This search varies the biaxial strain in the (0001) plane for Al2InN3 (P3m1) until its minimum direct gap comes within 0.010 eV of 2.669 eV. Each run uses PBE0@PBE in GPAW. All structures were relaxed with PBEsol before these calculations. Runs are possible only at -4.5, -3, -1.5 and 0 %.

At 0 %, the first result is 2.967 eV. The first run sits at an end of the available range, and its value is too high. This leaves settings on one side only. The next run uses -1.5 % and gives 2.905 eV.

The step moves toward the target but stops short, so we go further, to -4.5 %, and obtain 2.671 eV. With this result inside the tolerance, the search ends. It takes three runs in all.